We want the biaxial strain in the (001) plane at which TaNbAsP (Imm2) has an in-plane stress of 5.25 GPa. A deviation of up to 0.60 GPa is acceptable. The calculations use MACE-MPA-0 in MACE. Only the settings -1.5, -0.75, +0.75 and +1.5 % are open to us.

At +0.75 %, the first run yields 2.79 GPa. At this point the value is too low. A known fact helps here: more stretching needs more tensile stress. It points the search toward +1.5 %. The value for +1.5 % is 5.38 GPa. This falls within the tolerance. No further runs are needed. Exactly 5.25 GPa would correspond to about +1.462 %, interpolated between the runs.